### Screening crystals that contain lanthanum for a chosen formation energy

Goal: among 9 crystals that contain lanthanum, find one whose formation energy is -0.481 eV/atom within 0.060 eV/atom. Calculations use r2SCAN in GPAW, one crystal at a time. Earlier calculations give the mean nearest-neighbour distance of each candidate. They are listed below.

| candidate | structure | mean nearest-neighbour distance (Å) |
|---|---|---|
| La3CdHg2 | P-3m1 | 3.3410 |
| NaLaCo4O8 | F-43m | 1.9761 |
| Li2LaSn | Heusler | 3.0469 |
| Li3La | Cu3Au type | 3.4130 |
| LaPd2Sb2 | P4/nmm | 2.8076 |
| LaHg2 | P6/mmm | 3.0795 |
| LaAgO3 | cubic perovskite | 2.2003 |
| LaAg | CsCl type | 3.3064 |
| LaNbPb2O6 | P4/mmm | 2.2508 |

Earlier results show a trend for crystals that contain lanthanum. A larger mean nearest-neighbour distance usually comes with a higher formation energy. We choose candidates with this in mind.

1. We calculate LaPd2Sb2 first and get -0.956 eV/atom.
2. Too low. Next is LaHg2, whose mean nearest-neighbour distance is larger, at 3.0795 Å. The result is -0.576 eV/atom.
3. The value is below the target. We move to a larger mean nearest-neighbour distance and try La3CdHg2 (3.3410 Å), which gives -0.500 eV/atom.

The result meets the target of -0.481 eV/atom, so this is our crystal.